# The pressure required for a set lattice parameter c in AlGaSbN (R3m)

Problem: find the pressure for which the lattice parameter c of AlGaSbN (R3m) equals 24.468 Å within a tolerance of 0.060 Å. Calculations use PBE+D4 in CP2K 2026.2. Consider only 0, 2, 4 and 8 GPa, since runs at any other setting are not possible here.

We begin at 0 GPa and obtain 25.208 Å.

With the value too high, the next setting is chosen on the side indicated by the fact that pressure usually shortens the lattice parameters. This is 2 GPa, and the result is 24.740 Å.

The line through the two most recent results meets the target at roughly 3.2 GPa. Rounded to an available setting, this is 4 GPa, giving 24.448 Å.

This lies within the tolerance, and the search ends.